Consider 14 crystals of space group P2/m. Using r2SCAN+D3(BJ) in VASP 6.6.1, we calculate the mean nearest-neighbour distance candidate by candidate until one reaches 2.6089 Å within 0.0200 Å. Before any calculation, the mean atomic mass of all candidates is known. It is listed below.

| candidate | mean atomic mass (u) |
|---|---|
| ZrHfTa2Se8 | 105.3 |
| GeSeS | 61.2 |
| VSnSe4 | 80.9 |
| HfSnTe2S2 | 102.8 |
| TiPtTe2S2 | 93.7 |
| TaPt2SnS8 | 78.9 |
| ZrSn3S8 | 58.7 |
| TiPtSe4 | 93.1 |
| InSbTe3 | 123.9 |
| Bi4Te4SeS | 145.7 |
| HfTiSe4 | 90.4 |
| NbAlAs2Br2 | 71.6 |
| Bi4Te4SO | 139.4 |
| Ti2TaSnSe8 | 85.6 |

To guide the choice, we use what earlier results for crystals of space group P2/m show, namely that a higher mean atomic mass usually comes with a larger mean nearest-neighbour distance. The first candidate is Ti2TaSnSe8, and its mean nearest-neighbour distance comes out as 2.5833 Å. We are below the target and therefore move to a higher mean atomic mass. For HfTiSe4, at 90.4 u, we find 2.5847 Å. This is too low, so we turn to a crystal with a higher mean atomic mass: TiPtTe2S2, whose mean atomic mass is 93.7 u. It gives 2.5117 Å. The result for TiPtTe2S2 moved away from the target, against the rule of thumb, so the mean atomic mass is not all that counts. We continue the search. We are below the target and therefore move to a higher mean atomic mass. For ZrHfTa2Se8, at 105.3 u, we find 2.6116 Å. With this result the search ends, since the crystal matches the target of 2.6089 Å.